At which strain along [001] under uniaxial stress does the volume per atom of TiTaW (Imma) reach 16.468 Å³, within 0.008 Å³? To answer this, calculations with PBEsol in the unnamed plane-wave code are run at several settings. The settings available for the runs are limited to -3.6, -2.4, -1.2 and 0 %.

Starting at 0 %, we obtain 16.639 Å³. The result up to this point is too high. It is known that stretching a crystal usually gives it more volume, so the setting has to be shifted accordingly, and with -2.4 % the calculation gives 16.525 Å³. If the last two results are joined by a straight line, the target falls at about -3.6 %. The closest setting on offer is -3.6 %, which gives 16.471 Å³. That is within the tolerance around the target of 16.468 Å³, which brings the search to an end.